Target: volume per atom of Si3Sn (Fmm2) equal to 25.284 Å³ within 0.100 Å³, varying share of Si replaced by Ge. Method PBEsol, code unnamed. The setting can only take the values 0, 33.3, 66.7 and 100 %.

Starting at 0 % gives 24.528 Å³.

Too low at the extreme setting means the remaining settings are all on one side. The next run uses 33.3 % and returns 25.272 Å³.

The target was 25.284 Å³, and this result is within the tolerance, which ends the search.